How the strain along [0001] under uniaxial stress controls the density of Ta2CN (P-6m2)

The question is this. At which strain along [0001] under uniaxial stress does the density of Ta2CN (P-6m2) reach 14.27 g/cm³, within 0.01 g/cm³? Calculations with SevenNet-0 in SevenNet will answer it. The choice of setting is limited. A run can be made at -1.2, 0, +1.2 and +2.4 % only.

The first run, at 0 %, gives 14.19 g/cm³.
The current value is too low. We recall that stretching a crystal usually lowers its density. This points to −1.2 % as the next setting, and the calculation gives 14.27 g/cm³.
This is within the tolerance. No further run is needed.